**Adjustment of share of As replaced by P toward a set entropy at 298 K for YAs (rock salt)**

The entropy at 298 K of YAs (rock salt) was to be brought to 29.11 J/(K·mol of atoms), within 0.30 J/(K·mol of atoms), by choosing the share of As replaced by P. Each run used PBEsol in VASP. Runs were possible only at 0, 25, 50, 75 and 100 %.

The search started at 0 %, which gave 33.69 J/(K·mol of atoms). The search opened at an extreme setting. The value there exceeded the target, so the next run moved inward to 50 %, which yielded 30.52 J/(K·mol of atoms). A straight line through the last two runs reached the target at about 72 %. The nearest available setting, 75 %, gave 28.95 J/(K·mol of atoms). With 28.95 J/(K·mol of atoms) at 75 %, the target of 29.11 J/(K·mol of atoms) was reached after three runs.